## A target density among crystals of two elements

Among 13 crystals of two elements I want to find one with a density of 6.44 g/cm³, within 0.50 g/cm³. The density is computed with HSEsol in the unnamed code for one candidate after another. Each candidate comes with a known mean atomic mass, given in this table.

```
candidate   structure  mean atomic mass (u)
WGe2           I4/mmm                109.70
Sn7C            P-43m                105.37
SiC              P3m1                 20.05
Cu3N        ReO3 type                 51.16
AlRu        CsCl type                 64.03
Ta2C             R-3m                124.64
PtRu3      Cu3Au type                124.57
MoB          I4_1/amd                 53.38
Y2O3             R-3c                 45.16
Al5Cu          I4/mcm                 33.08
TiSi2            Cmcm                 34.68
Cu3Ir        P6_3/mmc                 95.71
Co3Pt      Cu3Au type                 92.97
```

For crystals of two elements, I know from earlier results that the density mostly rises with the mean atomic mass. Where I need a higher density, I pick a candidate whose mean atomic mass is higher.

For Ta2C, the first candidate, I find 15.19 g/cm³. Since the value lies above the target, I choose a crystal with a lower mean atomic mass. This is MoB (53.38 u), which gives 8.86 g/cm³. Drawing a straight line through the two latest points, I expect the target at a mean atomic mass of about 26.14 u. I take SiC, at 20.05 u, the nearest one left, and obtain 3.27 g/cm³. A straight line through the last two results puts the target at a mean atomic mass of about 38.95 u. Of the crystals left, TiSi2 comes nearest, at 34.68 u, and it gives 4.20 g/cm³. That is too low, so I turn to a crystal with a higher mean atomic mass: Cu3N, at 51.16 u. It gives 6.33 g/cm³. This is near enough to 6.44 g/cm³, and I take this crystal as the one sought.